At which biaxial strain in the (100) plane does the density of ZnHgTeSe (Pmm2) come to 6.55 g/cm³, within 0.01 g/cm³? The question is addressed by calculations with PBE, carried out in VASP. Runs can be carried out at -1, -0.5, 0, +0.5 and +1 %, and at no other settings.

For the first run, at +1 %, the value obtained is 6.47 g/cm³.

As the result is too low and stretching a crystal usually lowers its density, the search moves to 0 %. That run gives 6.55 g/cm³. Since the target of 6.55 g/cm³ is met within the tolerance, the search stops here.